The question was which of 9 crystals of space group P3m1 had an elastic constant C11 of 151.9 GPa, within 3.0 GPa. It was answered by MACE-MPA-0+D3(BJ) calculations in MACE, one candidate after another. Values of the mean nearest-neighbour distance were available from earlier calculations for all candidates. They are collected in the table below.

| candidate | mean nearest-neighbour distance (Å) |
|---|---|
| MgZnCd2O4 | 2.05 |
| Ga7InSe8 | 2.48 |
| Si4SnC5 | 1.90 |
| Sn3Se2S4 | 2.61 |
| Zn3Cd2HgSe6 | 2.53 |
| MgZnCd2S4 | 2.44 |
| SiSeS | 2.36 |
| Zn2Cd4SeS5 | 2.45 |
| MgZnCd2Se4 | 2.56 |

In earlier results for crystals of space group P3m1, those with a larger mean nearest-neighbour distance mostly had a lower elastic constant C11, and this trend guided the search. MgZnCd2S4 was taken as the first candidate. Its elastic constant C11 was 82.8 GPa. To raise the value, a smaller mean nearest-neighbour distance was needed. MgZnCd2O4, with a mean nearest-neighbour distance of 2.05 Å, came next and gave 131.1 GPa. The result was below the target, and the next candidate was chosen with a smaller mean nearest-neighbour distance. This was Si4SnC5 (1.90 Å), which gave 394.1 GPa. No crystal was found. Over three runs, the computed values, together with the search rule, narrowed the expected mean nearest-neighbour distance to the range from 1.90 Å to 2.05 Å. No untried candidate lay in this range. The closest computed value was 131.1 GPa, for MgZnCd2O4.